Progress report: pressure and the mean nearest-neighbour distance of TiN (rock salt)

This part concerns TiN (rock salt). Using r2SCAN calculations in the unnamed plane-wave code, I search for the pressure at which its mean nearest-neighbour distance is 2.1076 Å, give or take 0.0007 Å. I can only run calculations at the following settings: 0, 1.5, 3 and 4.5 GPa.

I started at 4.5 GPa, which gives 2.1058 Å.

The value so far was too low. Since pressure usually brings the atoms closer together, I moved to 1.5 GPa, on the side this points to, and obtained 2.1127 Å.

With the target bracketed by 1.5 GPa and 4.5 GPa, I chose 3 GPa between them. The result is 2.1092 Å.

I found no setting that works. The target of 2.1076 Å falls between the results for 3 GPa and 4.5 GPa, and there is no available setting between these two. Both results miss the tolerance. The closest is 3 GPa, at 2.1092 Å. Interpolating linearly, I estimate that the target would be reached at about 3.7 GPa.